# Which of the crystals of space group P-43m has the wanted minimum optical phonon frequency?

Which of 10 crystals of space group P-43m has a minimum optical phonon frequency of 148.0 cm⁻¹, within 4.0 cm⁻¹? The minimum optical phonon frequency is calculated with r2SCAN in GPAW, one candidate at a time.

Before starting, look at the bulk modulus of the candidates, which earlier calculations provide:

```
candidate  bulk modulus (GPa)
Si5Ge3                     87
Ga3InAs4                   71
Hg4TeSe3                   47
SiGe7                      75
Al4As3P                    80
In4SbP3                    61
Si3As4                     66
Si3Ge5                     81
Ge7C                       86
SnC7                      279
```

In earlier results for crystals of space group P-43m, crystals with a higher bulk modulus mostly show a higher minimum optical phonon frequency. That is the rule used here to select candidates. First, Ga3InAs4 is calculated, giving 66.5 cm⁻¹. The result is too low, so the search moves to a higher bulk modulus. For Si5Ge3, with 87 GPa, the value is 108.0 cm⁻¹. Too low. A higher bulk modulus is needed, so SnC7 (279 GPa) is next, giving 314.0 cm⁻¹. After three runs, the search stops without a match. The results so far and the rule behind the search say that the wanted crystal should have a bulk modulus between 87 GPa and 279 GPa. None of the untried candidates falls in that range. The closest result was that of Si5Ge3, with 108.0 cm⁻¹.